Which biaxial strain in the (0001) plane brings the Drude plasma energy of Ru (hcp) to 8.616 eV, within 0.030 eV? PBE calculations in VASP are made at several settings to find out. Runs are available only at 0, +1, +2 and +3 %.

The first run, at 0 %, gives 8.697 eV. The starting setting lay at the limit of the range, and its value exceeded the target. All remaining candidates lay on one side of it. +1 % was tried next and gave 8.552 eV. Settings 0 % and +1 % are neighbours, and the target of 8.616 eV lies between their results. Neither result falls within the tolerance. The closest is +1 %, with 8.552 eV. A linear interpolation between the two reaches the target at about +0.6 %.